This memo describes a search for the pressure at which Pd (fcc) has a Drude plasma energy of 7.969 eV, within 0.030 eV. Each run is a calculation with r2SCAN in the unnamed plane-wave code. Only the settings 0, 5, 10, 15 and 20 GPa can be used for the calculations.

We start at 0 GPa, which gives 7.283 eV. The starting setting sat at the edge of what is available, and the value it produced is too low. That leaves only settings on one side. Running 5 GPa next gives 7.481 eV.

A linear estimate from the last two runs puts the target at about 17.3 GPa. We run the nearest available setting, 15 GPa, and get 7.816 eV. A straight line through the last two runs reaches the target at about 19.6 GPa. The nearest available setting is 20 GPa, which gives 7.962 eV. This is within the tolerance, so the search ends here after four runs.

The table below lists every run described above, in the order in which they were carried out.

```
pressure (GPa)  Drude plasma energy (eV)
0                                  7.283
5                                  7.481
15                                 7.816
20                                 7.962
```